Finding a target formation energy among crystals of space group I4_1/amd

Our goal is a formation energy of −0.459 eV/atom, within 0.100 eV/atom, among 13 crystals of space group I4_1/amd. We run PBEsol in VASP 6.6.1 on one candidate at a time.

For each candidate, the mean nearest-neighbour distance is known from previous calculations:

| candidate | mean nearest-neighbour distance (Å) |
|---|---|
| GaCuTe2 | 2.7177 |
| SrO2 | 2.1092 |
| NaLaO2 | 2.4173 |
| NaAuS2 | 2.4379 |
| Fe2SbO5 | 1.9576 |
| TaAlO4 | 1.7807 |
| CaCu2O2 | 1.9223 |
| NbCu | 2.6708 |
| NiPd | 2.5935 |
| TaNbN2 | 2.1793 |
| MgCr2O4 | 1.9649 |
| WMo | 2.7231 |
| CaHfN2 | 2.2093 |

Within crystals of space group I4_1/amd, earlier results link the two properties. Crystals with a larger mean nearest-neighbour distance mostly have a higher formation energy, and we pick the next candidate with this in mind.

1. Our first candidate, MgCr2O4, gives a formation energy of −2.284 eV/atom.
2. The value is below the target, so we go to a larger mean nearest-neighbour distance. NiPd, with 2.5935 Å, gives 0.045 eV/atom.
3. Fitting a straight line to the last two results gives a mean nearest-neighbour distance of about 2.4575 Å. The best match left is NaAuS2 (2.4379 Å), which comes out at −0.400 eV/atom.

That matches the target within the tolerance, and the search ends with this crystal.